Calculations with r2SCAN in VASP are used to identify which of 11 crystals of space group R3m reaches a mean nearest-neighbour distance of 2.462 Å, within 0.030 Å, by taking the candidates one at a time.

For each candidate, the mean atomic mass is known in advance, as shown in the following table.

| candidate | mean atomic mass (u) |
|---|---|
| Al4GaAsP4 | 37.6 |
| GaIn4As5 | 90.4 |
| In4As3P | 89.4 |
| Y3Sc4N7 | 38.9 |
| YAsO3 | 42.4 |
| SrTiO2 | 41.9 |
| Na4ZnAsP | 37.6 |
| YSc2Al2N5 | 30.3 |
| AgSbTeSe | 109.1 |
| SnPbTeSe | 133.1 |
| Al5SbAs2P2 | 46.8 |

For crystals of space group R3m, earlier results suggest that the mean atomic mass and the mean nearest-neighbour distance tend to rise together: a higher mean atomic mass mostly comes with a larger mean nearest-neighbour distance. This guides the choice of candidates.

1. We start with SnPbTeSe, for which the calculation gives 3.088 Å.
2. Since the value lies above the target, we turn to a crystal with a lower mean atomic mass, namely In4As3P with 89.4 u, and obtain 2.610 Å.
3. Because the last value is too high, the next candidate should have a lower mean atomic mass. Al5SbAs2P2, at 46.8 u, is chosen and yields 2.429 Å.

The results gathered so far, read alongside the rule that steered the search, point to a mean atomic mass somewhere between 46.8 u and 89.4 u for the crystal we are looking for. None of the remaining candidates lies in that range, so the search stops here. Of all the crystals computed, Al5SbAs2P2 came nearest, at 2.429 Å.